Calculations with PBEsol in VASP are used to find the shear strain between [010] and [001] for which Si3SnO8 (Cmmm) attains a mean nearest-neighbour distance of 1.8008 Å, to within 0.0004 Å. The settings considered here are restricted to 0, +1.12, +2.25 and +3.38 %.

An initial run is made at +2.25 % and results in 1.8037 Å.

The value is too high. To determine which way the setting should be changed, a further run is performed at 0 %, which gives 1.8094 Å.

From a straight line through the two most recent results, the target is expected at about +3.4 %. The run is made at +3.38 %, the nearest available setting, and gives 1.8009 Å.

With this value, the target of 1.8008 Å is met within the tolerance, so the search was ended after three runs.